### Which pressure puts the lattice parameter a of CoPdPtSi3 (P4mm) where I want it

I am searching for the pressure that brings the lattice parameter a of CoPdPtSi3 (P4mm) to 2.8669 Å, within 0.0040 Å. Each run is an r2SCAN calculation in VASP. Runs are possible at 0, 5, 10, 15 and 20 GPa and at no other setting.

Starting at 0 GPa, I get 2.8960 Å. Result is too high. From physics, pressure usually shortens the lattice parameters. Next I ran 5 GPa, and it gave 2.8694 Å. This is within tolerance, so the search ends after two runs.